## Target shear modulus among crystals of two elements

Among 12 crystals of two elements, I search for a shear modulus of 43.10 GPa within 1.00 GPa, using rVV10 in VASP 6.6.1 for one candidate after another. For each candidate, the mean nearest-neighbour distance is available from earlier calculations:

```
candidate          mean nearest-neighbour distance (Å)
SnO (rock salt)                                   2.57
SnCl2 (CdI2 type)                                 2.90
GeSe (Pnma)                                       2.63
PtSe2 (CdI2 type)                                 2.58
WTe2 (P6_3/mmc)                                   2.77
GaN (zinc blende)                                 1.98
PbSe (I4/mmm)                                     3.12
SnTe (Pnma)                                       3.02
ZrTe2 (CdI2 type)                                 2.94
NiSi2 (fluorite)                                  2.37
As2Te3 (R-3m)                                     2.93
WTe2 (R3m)                                        2.77
```

For crystals of two elements, a larger mean nearest-neighbour distance has mostly gone with a lower shear modulus in earlier results, and this guided my choice. For GeSe, the first candidate, I get 15.66 GPa. Too low, so next comes NiSi2 with a smaller mean nearest-neighbour distance of 2.37 Å, giving 42.99 GPa. This is the crystal I was looking for.